The aim is to find the strain along [111] under uniaxial stress at which Al2Ir (antifluorite) has a uniaxial stress of 2.648 GPa within 0.300 GPa, using r2SCAN calculations in GPAW 26.7.0. Runs are available only at -2, -1, +1 and +2 %.

Run 1 at -2 %: -2.865 GPa. The last result is too low. Given that more stretching needs more tensile stress, the search continues with +1 %. The result there is 1.329 GPa. A straight line through the last two runs reaches the target at about +1.9 %. The nearest available setting, +2 %, gives 2.668 GPa. The search is complete after three runs, since this value is within the tolerance.